The task is to determine the biaxial strain in the (001) plane that brings the strain normal to the plane of PbTiO3 (I4/m) to 0.34 %, allowing a deviation of 0.08 %. Each run is a PET-MAD-S 1.6 calculation in UPET. Consider only -1.5, -0.75, +0.75 and +1.5 %, since runs at any other setting are not possible here.

The run at +0.75 % returns −0.38 %. With the value too low, the next setting is chosen on the side indicated by the fact that a crystal that is stretched in a plane usually gets thinner across it. This is −0.75 %, and the result is 0.39 %. The result is within the tolerance of the target value, so no further run is needed. The search took two runs.